# In-plane stress of Ti2NbCN2 (Amm2) as a function of biaxial strain in the (100) plane

This section determines the biaxial strain in the (100) plane for which the in-plane stress of Ti2NbCN2 (Amm2) is -7.8 GPa within 0.8 GPa. All runs use PBEsol in VASP 6.6.1. Runs are available at -1, -0.5, +0.5 and +1 % and at no intermediate or further settings.

A first run at +0.5 % results in 3.7 GPa.

Because more stretching needs more tensile stress, a value that is too high indicates which side to search. The next setting was -0.5 %, and the result was -3.9 GPa.

A linear estimate from the last two results gives about -1.01 %. The closest setting that can be used is -1 %, and it gives -8.0 GPa.

The result is within the tolerance, which ends the search. In total, three runs were needed.